Which pressure gives CuO (P4_2/mmc) a volume per atom of 10.93 Å³, allowing 0.03 Å³? The answer comes from calculations with PBE, run in VASP. Runs can only be done at 0, 2, 4, 6 and 8 GPa. Nothing in between is available.

A first run at 0 GPa gives a value of 11.24 Å³. The value so far is too high. Since pressure lowers the volume per atom, the next run moves to 2 GPa, which gives 11.09 Å³.

A straight line through the last two runs reaches the target at about 4.1 GPa. The nearest available setting is 4 GPa, which gives 10.94 Å³. The target of 10.93 Å³ is met within the tolerance, and the search finishes after three runs.